**The thickness of a film with (110) faces needed for a chosen surface energy in PbS (rock salt)**

For PbS (rock salt), which thickness of a film with (110) faces brings the surface energy to 0.554 J/m², within 0.008 J/m²? We calculate it with PBEsol, using the unnamed code. Only 6.3, 10.4, 14.6 and 18.8 Å are possible settings for a run here.

Run one, at 14.6 Å: 0.513 J/m². That is too low. One run does not tell us which way to go, so we try 18.8 Å next and get 0.494 J/m². The last step moved away from the target. At 10.4 Å, on the opposite side, we get 0.557 J/m². The result matches 0.554 J/m² within the tolerance, which ends the search after three runs.